# Finding the share of Cu replaced by Ag that gives CuI (zinc blende) a desired mean nearest-neighbour distance

For CuI (zinc blende), we searched for the share of Cu replaced by Ag that brings the mean nearest-neighbour distance to 2.569 Å, allowing a deviation of 0.010 Å, using PBEsol as implemented in VASP. Runs are available at 0, 25, 50, 75 and 100 % and at no other settings.

The first run, at 25 %, gives 2.609 Å.

The result is above the target, but from one run the direction to take is unclear. A run at 75 % gives 2.663 Å.

The last step went the wrong way, so the next run is on the other side, at 0 %. It gives 2.573 Å.

This is within the tolerance of the target value, so the search ends here after three runs.